Question: which pressure gives ScZnInO4 (R3m) a mean nearest-neighbour distance of 2.012 Å, to within 0.002 Å? Runs with VASP 6.6.1 at the PBEsol level settle it. The possible settings are 0, 2, 4 and 8 GPa, and no others.

The run at 2 GPa comes first and gives 2.021 Å.

With the value too high and given that pressure usually brings the atoms closer together, the search continues at 8 GPa: 1.998 Å.

A straight line through the last two runs reaches the target near 4.3 GPa. The nearest available setting, 4 GPa, gives 2.013 Å.

This lies close enough to the target of 2.012 Å, and the search is complete after three runs.